Find one of 8 crystals of space group P-4m2 whose net spin moment per atom is 0.83 μB, within 0.04 μB. You compute the candidates one after another using PBEsol in VASP 6.6.1. A separate PBE relaxation fixed the crystal structures before this step. The table below lists the density of states near the Fermi level of each candidate, taken from earlier calculations.

<table>
<tr><th>candidate</th><th>DOS within 0.2 eV of the Fermi level (states/eV per atom)</th></tr>
<tr><td>TaCo3Rh3W</td><td>0.827</td></tr>
<tr><td>V3Mn3Ga2N2</td><td>0.854</td></tr>
<tr><td>TiNbO4</td><td>0.668</td></tr>
<tr><td>Mn3Zn2Cr3C2</td><td>0.902</td></tr>
<tr><td>FeNi3PdPt3</td><td>1.011</td></tr>
<tr><td>FeCoNi3Pt3</td><td>1.208</td></tr>
<tr><td>TiFeNi3Pt3</td><td>0.558</td></tr>
<tr><td>CrFeNi3Pt3</td><td>1.176</td></tr>
</table>

The choice follows a trend from earlier results for crystals of space group P-4m2. Where the density of states near the Fermi level is higher, the net spin moment per atom is mostly larger as well. The search begins with TiNbO4. The calculation yields a net spin moment per atom of 0.15 μB. Since the value falls short of the target, FeNi3PdPt3 comes next, with a higher density of states near the Fermi level of 1.011 states/eV per atom. It gives 0.80 μB. The value is close enough to 0.83 μB, so this crystal is the answer.